## Determination of the biaxial strain in the (0001) plane that gives Ge3Sn3N8 (P-6) a prescribed band gap

The question considered here is at which biaxial strain in the (0001) plane the band gap of Ge3Sn3N8 (P-6) reaches 0.75 eV, to within 0.01 eV. It is answered by calculations with PBEsol in VASP 6.6.1. The available settings are restricted to -3, -2, -1 and 0 %, and no intermediate values can be computed.

The initial run is made at -3 %. It gives 0.92 eV. The next run uses -1 % and gives 0.83 eV. It was chosen because the first run, at a setting at one end of the range, had given a value that was too high, which left only settings on one side.

A linear estimate from the last two results places the target near +0.8 %. The run is therefore made at 0 %, the closest setting available, and yields 0.75 eV. The result is thus close enough to the target, and the search is complete after three runs.